Finding the right minimum optical phonon frequency among crystals of space group F-43m

Goal: find which of 12 crystals of space group F-43m has a minimum optical phonon frequency of 117.35 cm⁻¹, within 4.00 cm⁻¹. We calculate the minimum optical phonon frequency one candidate at a time with LDA in GPAW.

The table below gives the volume per atom of each candidate, taken from earlier calculations.

```
candidate  volume per atom (Å³)
LiMgPdSn                  16.02
NbMnAlCo                  12.39
LiMgAgSn                  17.58
Li2AgSn                   16.33
TaRuWMo                   15.09
LiZnPtSn                  15.14
TaW2Mo                    15.62
LiAgPtSn                  15.86
LiMgRhSn                  15.51
Fe2CoGe                   10.84
Li2AlAg                   14.52
TaNbRuW                   15.46
```

Earlier results for crystals of space group F-43m show that those with a larger volume per atom mostly have a lower minimum optical phonon frequency, which helps pick the next candidate.

Starting with TaW2Mo: 173.58 cm⁻¹. The last result is above the target, so the search moves to a larger volume per atom. LiMgAgSn, with 17.58 Å³, gives 119.93 cm⁻¹. LiMgAgSn does it, with 119.93 cm⁻¹. That is two runs in total.